**TiCoF6 (P4/mmm): setting the mean nearest-neighbour distance by way of the biaxial strain in the (001) plane**

Using PBEsol in GPAW 26.7.0, we look for the biaxial strain in the (001) plane that brings the mean nearest-neighbour distance of TiCoF6 (P4/mmm) to 1.8740 Å, within 0.0005 Å. What we have to work with is a fixed set of settings, namely -1.6, -0.8, 0, +0.8 and +1.6 %.

We start at -0.8 %, which gives 1.8768 Å. What we have so far is too high. Physics helps here: stretching a crystal usually moves its atoms apart. Following that, the next setting is -1.6 %, and it gives 1.8737 Å. That result is within the tolerance, and the search ends. Interpolated between the runs, the setting for exactly 1.8740 Å would be about -1.523 %.